The question is at which biaxial strain in the (110) plane the density of Ca3Pb (Cu3Au type) reaches 4.440 g/cm³, within 0.010 g/cm³. It is answered by PBEsol calculations in SIESTA. The runs are restricted to -2, -1, 0, +1 and +2 %.

A first run at 0 % gives 4.371 g/cm³. It is known that stretching a crystal usually lowers its density. With the current value too low, the search was therefore moved to -2 %, which gave 4.515 g/cm³.

The linear estimate from the last two runs is about -1.0 %. At -1 %, the closest setting available, 4.442 g/cm³ is obtained. With this, the target of 4.440 g/cm³ is met within the tolerance, and the search is ended.